Which of 14 crystals of three elements has a formation energy of -0.9604 eV/atom, to within 0.0600 eV/atom? To answer this, the formation energy is calculated with PBEsol in CP2K for one candidate at a time. The candidates, together with their volumes per atom from earlier calculations, are listed below.

| candidate | structure | volume per atom (Å³) |
|---|---|---|
| SiSn2C | Cm | 21.14 |
| ScPd2Sn | Heusler | 17.55 |
| Ni3Cu3Sn2 | Pm | 13.43 |
| Ca4SO3 | Pm-3m | 16.47 |
| ZrTi3Si4 | P2_1/m | 15.38 |
| ZrNb7N8 | Pmmm | 10.81 |
| TiMoN2 | Pmm2 | 9.70 |
| B3AsP2 | Cmc2_1 | 12.34 |
| LiAl2Pt | Heusler | 13.90 |
| Ti4ZnPt | C2/m | 15.63 |
| Ni2PBr | P-6m2 | 14.86 |
| Ti3SiC2 | P6_3/mmc | 11.79 |
| CoAgAs4 | P2_1/c | 17.63 |
| Si4Ge3C | P-43m | 18.41 |

Earlier results for crystals of three elements show that those with a larger volume per atom mostly have a higher formation energy, and this guides the choice of candidates.

1. Ni3Cu3Sn2 is calculated first and gives 0.0117 eV/atom.
2. This result is too high, so a crystal with a smaller volume per atom is taken next: TiMoN2, with a volume per atom of 9.70 Å³. It gives -1.3324 eV/atom.
3. A straight line through the preceding two results meets the target at a volume per atom of approximately 10.73 Å³. The candidate closest to this is ZrNb7N8, with 10.81 Å³, and it yields -1.3141 eV/atom.
4. Since the value falls short of the target, the next candidate should have a larger volume per atom. The choice falls on B3AsP2 (12.34 Å³), which gives -0.2886 eV/atom.
5. A straight line through the last two results places the target at a volume per atom of about 11.34 Å³. Of the remaining candidates, Ti3SiC2 comes closest, with 11.79 Å³, and gives -0.9390 eV/atom.

With this value, the crystal meets the target of -0.9604 eV/atom and the search is complete after five runs.